Question: at what share of Ba replaced by Sr does the electronic permittivity of BaO (NiAs type) reach 3.870, within 0.030? I answered this with r2SCAN calculations in the unnamed plane-wave code. There are no runs outside 0, 33.3, 66.7, 83.3 and 100 %, so intermediate settings cannot be checked.

At 100 % the result is 3.618. Too low at the extreme setting means the remaining settings are all on one side. The next run uses 66.7 % and returns 3.850. The target was 3.870, and this result is within the tolerance, which ends the search.